At what biaxial strain in the (100) plane does the mean nearest-neighbour distance of Ga5As3N2 (C2) come to 2.0941 Å, within 0.0010 Å? To answer this, we ran calculations with PBEsol in VASP at a sequence of settings. The set of settings we were able to run comprises -3, -2, -1 and 0 % and nothing else.

The first run, at -1 %, gave 2.1101 Å. The value obtained so far was too high, and since stretching a crystal usually moves its atoms apart, the search moved to -2 %, which gave 2.1021 Å. A straight line through the last two runs reaches the target at about -3.0 %. The nearest available setting is -3 %, and the run there gave 2.0945 Å. Since this is within the tolerance, the search was complete.